**Picking a crystal with a set elastic constant C11 from crystals of space group I4/mmm that contain silver**

The question is which of 8 crystals of space group I4/mmm that contain silver has an elastic constant C11 of 138.6 GPa, within 3.0 GPa. The elastic constant C11 is calculated with SevenNet-0 in SevenNet, one candidate at a time.

From earlier calculations, the formation energy of each candidate is already known:

| candidate | formation energy (eV/atom) |
|---|---|
| Ag5Au4 | -0.0488 |
| Cu4Ag5 | 0.0880 |
| Mg2Ag | -0.1630 |
| Cd4Ag5 | -0.0590 |
| NiCu2Ag | 0.1403 |
| LiAgO | -1.0355 |
| LiAgS | -0.6869 |
| Ag5Hg4 | 0.0581 |

Among crystals of space group I4/mmm that contain silver, a higher formation energy mostly goes with a higher elastic constant C11, at least in earlier results. That is a useful guide here. Starting with Cd4Ag5, the result is 90.3 GPa. That is too low, so a crystal with a higher formation energy comes next: NiCu2Ag, whose formation energy is 0.1403 eV/atom. It gives 152.0 GPa. The last two results, joined by a straight line, reach the target at a formation energy of about 0.0970 eV/atom. So next is Cu4Ag5, with 0.0880 eV/atom, giving 140.1 GPa. This crystal matches 138.6 GPa within tolerance, which ends the search.